We ask at which strain along [001] under uniaxial stress the mean nearest-neighbour distance of Ti4NiPt3Si8 (Pm) reaches 2.4448 Å, within 0.0005 Å, and answer with PBE calculations in the unnamed code. Runs are available at -2, -1, 0, +1 and +2 % and at no other setting.

The search begins at 0 %, which gives 2.4425 Å.

With the value too low, the study turns to the side that the physics favours, because stretching a crystal usually moves its atoms apart. It runs +1 % and obtains 2.4448 Å.

The result lies within the tolerance, which ends the search after two runs.